## A target minimum direct gap among crystals of space group Pm

One of 11 crystals of space group Pm is to be found whose minimum direct gap is 0.80 eV, to within 0.06 eV. PBE calculations in CP2K treat one candidate at a time.

Each candidate's mean nearest-neighbour distance, as found in earlier calculations, is given in the table.

```
candidate    mean nearest-neighbour distance (Å)
Zn8Te3Se2S3                               2.4632
TaNbAs2O8                                 1.9117
Hf3Ge3N8                                  1.9198
ZnAl2GeN4                                 1.8881
Pb2TeS                                    2.9079
ZrZnAl2N4                                 1.9372
Cd3PbSe2S2                                2.6306
Sc2Sb2Te5Se                               2.8902
Sn2TeS                                    2.7573
ZnAl2SnN4                                 1.9371
Ge2TeS                                    2.5679
```

Guide: among crystals of space group Pm, earlier results link a larger mean nearest-neighbour distance with a smaller minimum direct gap in most cases.

For ZnAl2GeN4, the first candidate, the minimum direct gap is 1.41 eV. Since the value is too high, the next candidate has a larger mean nearest-neighbour distance: Ge2TeS, with 2.5679 Å. Result: 0.22 eV. To raise the result, the next crystal has a smaller mean nearest-neighbour distance: Zn8Te3Se2S3, 2.4632 Å, giving 0.79 eV. This is the crystal sought, and the search stops here after three runs.